For Cd4HgTe3S2 (Cm), the biaxial strain in the (100) plane giving a strain normal to the plane of 1.985 % (within 0.200 %) is determined by MACE-MPA-0 calculations in MACE 0.3.16. Results can be obtained for -2, -1, +1 and +2 %, but not for intermediate or other settings.

At −1 %, the first run yields 1.027 %. The current value is too low, and a crystal that is stretched in a plane usually gets thinner across it. The search therefore moves to −2 %, which yields 2.088 %. With the target of 1.985 % met within tolerance, no further run is needed. The search took two runs. An interpolation between runs gives about −1.90 % for exactly 1.985 %.